### Screening crystals of three elements for a target longitudinal speed of sound

The task was to identify which of 12 crystals of three elements has a longitudinal speed of sound of 5.14 km/s within 0.20 km/s. The longitudinal speed of sound was computed successively for individual candidates with PET-OMat-S in UPET 0.3.1. The following table gives the mean nearest-neighbour distance of the candidates, taken from earlier calculations.

| candidate | structure | mean nearest-neighbour distance (Å) |
|---|---|---|
| B6PN5 | R3 | 1.6159 |
| La2AuPt | Amm2 | 3.0779 |
| TaBiSe4 | Cm | 2.6370 |
| CoPdSi2 | Pmc2_1 | 2.3266 |
| MgNbPt2 | P4/mmm | 2.8013 |
| Al4CoNi3 | Im-3m | 2.4942 |
| In4NiAu | P4/mmm | 2.7439 |
| SrAlGa3 | I-4m2 | 2.7718 |
| MoSiGe | Fdd2 | 2.5772 |
| TiNiSi4 | R-3m | 2.3843 |
| Al2In3P5 | I-4m2 | 2.4829 |
| Cu5RhMo2 | Amm2 | 2.5697 |

Earlier results establish a tendency within crystals of three elements: those with a larger mean nearest-neighbour distance mostly have a lower longitudinal speed of sound. The candidates were chosen with this in mind. The search started with B6PN5, whose longitudinal speed of sound comes out as 14.43 km/s. The value lies above the target. The next candidate, In4NiAu, has a larger mean nearest-neighbour distance of 2.7439 Å and gives 3.29 km/s. Linear estimation from the two most recent results points to a mean nearest-neighbour distance of about 2.5566 Å. Among the remaining crystals, Cu5RhMo2, with 2.5697 Å, is closest and gave 4.93 km/s. Since the result is too low, Al4CoNi3, whose mean nearest-neighbour distance is smaller at 2.4942 Å, was calculated next, giving 6.48 km/s. With the target set at 5.14 km/s, the search did not yield a matching crystal. The rule applied throughout, together with the results obtained, constrains the mean nearest-neighbour distance of the wanted crystal to lie between 2.4942 Å and 2.5697 Å. None of the candidates not yet examined falls in this window, and the best approximation remains Cu5RhMo2, with 4.93 km/s.